Crystals that contain phosphorus with a given refractive index

Target: a refractive index of 2.040 (within 0.030) among 10 crystals that contain phosphorus. Candidates are calculated one at a time with PBEsol using VASP.

Earlier calculations provide the minimum direct gap for all candidates, as shown here.

\begin{tabular}{lrr}
\hline
candidate & structure & minimum direct gap (eV) \\
\hline
Zn2GaPN4 & I-4 & 2.937 \\
AlGa4P5 & I-4m2 & 1.445 \\
TaPO5 & P4/nmm & 4.163 \\
B3PN2 & I-4m2 & 1.458 \\
P3N5 & Imm2 & 3.175 \\
Al2GaIn2P5 & Cm & 1.608 \\
Al4GaP5 & Imm2 & 1.486 \\
NaAg2PS4 & I-42m & 1.959 \\
NaLi5P2 & P3m1 & 1.631 \\
AlGa2P3 & Imm2 & 1.859 \\
\hline
\end{tabular}

Among crystals that contain phosphorus, a larger minimum direct gap has mostly gone with a lower refractive index in earlier results. The choice of the next candidate relies on this, within crystals that contain phosphorus only.

First candidate: Al4GaP5, giving 2.957. Above target, so a larger minimum direct gap is needed. P3N5, at 3.175 eV, gives 2.306. Linear estimate: a minimum direct gap of about 3.865 eV. The nearest remaining candidate, TaPO5 (4.163 eV), gives 2.026. This crystal is the one sought, and the search ends after three runs.